On the thickness of a film with (001) faces required for a given work function in PtRu2 (Immm)

Using SIESTA 5.4.2 and LDA, a series of runs was performed on PtRu2 (Immm) to locate the thickness of a film with (001) faces at which its work function equals 4.37 eV within 0.01 eV. All calculations start from structures relaxed with PBE. Runs can be carried out at 4.1, 8.3, 12.4 and 16.5 Å and at no other settings.

The value obtained at 4.1 Å, the starting point, is 4.24 eV. With the first run at the outermost setting and its value too low, only settings on the opposite side are left to consider. The next run, at 8.3 Å, gives 4.31 eV. Moving in the same direction, the search continues at 12.4 Å, as the previous step fell short. The result is 4.37 eV. The result is within the tolerance, so no further runs are needed. The search required three runs in total.

The complete set of runs, in the order in which they were made, is given in the following table.

\begin{tabular}{lr}
\hline
thickness (Å) & work function (eV) \\
\hline
4.1 & 4.24 \\
8.3 & 4.31 \\
12.4 & 4.37 \\
\hline
\end{tabular}